Question: at which pressure does the volume per atom of Mg3PbS4 (R3m) reach 24.3 Å³, within 0.1 Å³? Answered with r2SCAN calculations in VASP. Runs are limited to 0, 1, 2, 3 and 4 GPa.

The first run, at 3 GPa, gives 23.9 Å³.

Current value: too low. It is known that pressure lowers the volume per atom. This points to 2 GPa as the next setting, and it gives 24.3 Å³. This is within the tolerance, so the search ends.